Matching a target maximum zone-centre phonon frequency without LO shift among crystals with the antifluorite structure

The question is which of 14 crystals with the antifluorite structure has a maximum zone-centre phonon frequency without LO shift of 89 cm⁻¹, within 9 cm⁻¹. To answer it, the maximum zone-centre phonon frequency without LO shift is calculated with PET-MAD-S 1.6 in UPET, one candidate after the other. The table lists the volume per atom of each candidate, taken from earlier calculations.

| candidate | volume per atom (Å³) |
|---|---|
| Mg2Pd | 20.7 |
| Li2Se | 17.9 |
| Rb2S | 38.9 |
| Mg2Si | 21.1 |
| Cd2Pt | 21.7 |
| Al2Au | 18.3 |
| Rb2Se | 43.2 |
| Zn2Ge | 17.8 |
| Hf2Pd | 21.8 |
| Li2S | 15.3 |
| Zn2Sn | 21.3 |
| Rb2Te | 51.6 |
| Al2Pd | 17.3 |
| Al2Pt | 17.2 |

Earlier results indicate that, for crystals with the antifluorite structure, the maximum zone-centre phonon frequency without LO shift is mostly lower where the volume per atom is larger. The choice of candidates follows this pattern.

The first candidate is Zn2Ge, and its maximum zone-centre phonon frequency without LO shift comes out as 146 cm⁻¹. To bring the value down, the search moves to a larger volume per atom. With 21.8 Å³, Hf2Pd is chosen, and it gives 165 cm⁻¹. Contrary to the rule of thumb, Hf2Pd took the value further from the target. The volume per atom is clearly not all that counts, and the search continues. Since the value is too high, we turn to Rb2S, with a larger volume per atom of 38.9 Å³. The result is 147 cm⁻¹. The result lies above the target. The next candidate therefore has a larger volume per atom: Rb2Se, at 43.2 Å³, which gives 100 cm⁻¹. Too high. A larger volume per atom should help, so Rb2Te (51.6 Å³) comes next and yields 84 cm⁻¹. This crystal meets the target within the tolerance, which ends the search after five runs.